The search covers 11 sheets that contain tellurium, with a target minimum direct gap of 1.13 eV and a tolerance of 0.04 eV. Calculations are made with PBE+D3(BJ) in GPAW, one candidate at a time. Values of mean nearest-neighbour distance already calculated for the candidates are collected in the following table.

| candidate | form | mean nearest-neighbour distance (Å) |
|---|---|---|
| AlGaTe2 | single layer | 2.5839 |
| MoTe2 | turned 180°, Te over a hollow | 2.7125 |
| Bi5SbTe8Se | single layer | 3.0496 |
| Bi2Te2Se | turned 180°, Te over Bi | 3.0487 |
| BiAsTeSe2 | turned 180°, Te over Se | 2.8288 |
| MoTe4Br | single layer | 2.7716 |
| Ga2Te2ICl | 4 layers | 2.4847 |
| ScBiTeSe2 | parallel, Te over Sc | 2.8252 |
| In2TeSe | parallel, Se over Te | 2.7461 |
| Ga5InTe6 | 2 layers | 2.5922 |
| ZnPbTe2 | single layer | 2.7602 |

Among sheets that contain tellurium, a larger mean nearest-neighbour distance has mostly been found together with a smaller minimum direct gap in earlier calculations, and the search is guided accordingly. First, Bi2Te2Se is calculated. Its minimum direct gap is 0.63 eV. Too low. A smaller mean nearest-neighbour distance is chosen next, that of BiAsTeSe2 (2.8288 Å), which yields 0.73 eV. Since the value is too low, MoTe2 is calculated next for its smaller mean nearest-neighbour distance of 2.7125 Å. The result is 1.15 eV. With three runs made in total, this crystal is identified as the one sought.